The task is to find which of 12 crystals of four elements has a shear modulus of 54 GPa, within 4 GPa. For this, the shear modulus of one candidate after another is calculated with MACE-MPA-0, using MACE. From earlier calculations, the mean nearest-neighbour distance is already available for every candidate. These values are shown below.

\begin{tabular}{lr}
\hline
candidate & mean nearest-neighbour distance (Å) \\
\hline
Na4ZnAsP (R3m) & 2.6548 \\
ScFeBi2O6 (R-3) & 2.1479 \\
Cd3Ni2Pt2Sn3 (Pm) & 2.6721 \\
Pb4Te2SeS (P4/mmm) & 3.1437 \\
Cs2TaNbO6 (P4/mmm) & 2.2499 \\
MnFe2CoB2 (Fmm2) & 2.1242 \\
NaLiTi4O8 (F-43m) & 2.0283 \\
ZrTi3NbN5 (I4mm) & 2.1056 \\
TiAl4Co2Mo (Pmm2) & 2.5628 \\
Zn4TeSe2O (P-42m) & 2.2367 \\
Al3BP3N (Amm2) & 1.9776 \\
Sc2AlInSe6 (R3) & 2.6085 \\
\hline
\end{tabular}

For crystals of four elements, the mean nearest-neighbour distance and the shear modulus have mostly moved in opposite directions in earlier results: a larger mean nearest-neighbour distance went with a lower shear modulus. The next candidate is chosen on this basis.

1. The search is started with Pb4Te2SeS. Its shear modulus comes out as 20 GPa.
2. The value is too low. The next candidate is therefore Cd3Ni2Pt2Sn3, whose mean nearest-neighbour distance of 2.6721 Å is smaller, and 28 GPa is found for it.
3. A smaller mean nearest-neighbour distance should bring the value up, so TiAl4Co2Mo is chosen, with 2.5628 Å. Its result is 53 GPa.

With this crystal the target is reached, so no further candidates need to be calculated.